We look for the strain along [001] under uniaxial stress that brings the transverse strain of W3Mo2Si10 (C2/m) to 0.19 %, with a tolerance of 0.02 %, using PBEsol calculations in VASP. Calculations can only be run at the following settings: -1, -0.5, +0.5 and +1 %.

At +0.5 %, the first calculation gives −0.09 %. At this stage the value is too low. We know that a crystal that is stretched in one direction usually shrinks across it, so we move to −0.5 % and obtain 0.09 %. A straight line through the last two runs reaches the target at about −1.06 %. The nearest available setting is −1 %, which gives 0.19 %. That is within the tolerance, so −1 % is the answer, with a value of 0.19 %.